To identify which of 11 crystals that contain lanthanum has a c-axis product of resistivity and mean free path of 21.41 ×10⁻¹⁶ Ω m² within 1.00 ×10⁻¹⁶ Ω m², we compute the c-axis product of resistivity and mean free path of individual candidates sequentially with r2SCAN in the unnamed plane-wave code.

The volume per atom of each candidate, known from earlier calculations, is listed below.

\begin{tabular}{lr}
\hline
candidate & volume per atom (Å³) \\
\hline
LaNi2B2C (I4/mmm) & 11.63 \\
LaZnSi (P6\_3/mmc) & 22.53 \\
LaC2 (I4/mmm) & 17.13 \\
La3Sb2S (P-3m1) & 31.88 \\
LaPt2B2C (I4/mmm) & 13.51 \\
LaGa3Rh (I4mm) & 19.75 \\
LaGaRu (P4/nmm) & 22.96 \\
LaRhSi3 (I4mm) & 18.01 \\
LaCu2 (P6/mmm) & 20.62 \\
LaO2 (I4/mmm) & 13.64 \\
LaRuSi3 (I4mm) & 18.12 \\
\hline
\end{tabular}

Earlier results for crystals that contain lanthanum show that those with a larger volume per atom mostly also have a larger c-axis product of resistivity and mean free path. This tendency guides the choice of candidates. We begin with LaPt2B2C, for which the c-axis product of resistivity and mean free path comes out as 10.86 ×10⁻¹⁶ Ω m². With the result too low, LaRhSi3 is selected for its larger volume per atom (18.01 Å³). Its calculated value is 18.28 ×10⁻¹⁶ Ω m². Drawing a straight line through the last two points, the target corresponds to a volume per atom near 19.91 Å³. Of those left, LaGa3Rh is closest at 19.75 Å³, and its result is 19.78 ×10⁻¹⁶ Ω m². The linear estimate based on the preceding two results gives a volume per atom of roughly 21.64 Å³. We therefore calculate LaZnSi (22.53 Å³), the closest remaining candidate, and obtain 21.99 ×10⁻¹⁶ Ω m². Accordingly, this is the crystal in question, and the search ends here.